Which biaxial strain in its plane gives ZrTi2SnS8 (single layer) a minimum direct gap of 0.74 eV, within 0.01 eV? Runs with PBEsol+SOC in GPAW are carried out until this is settled. The geometries entering these calculations come from an earlier relaxation with PBEsol. Calculations can be carried out only at the following settings: 0, +1, +2 and +4 %.

We begin at 0 % and obtain 0.48 eV. An extreme setting was tried first. Its result falls short of the target, which leaves settings on one side only. Next: +1 %, with 0.56 eV. The last two runs suggest, by a linear estimate, a setting of about +3.2 %. The closest one available is +4 %, and it yields 0.74 eV. This result lies within the tolerance of the target, and the search ends here.

For reference, the following table summarises every run in the sequence in which it was performed.

| strain (%) | minimum direct gap (eV) |
|---|---|
| 0 | 0.48 |
| 1 | 0.56 |
| 4 | 0.74 |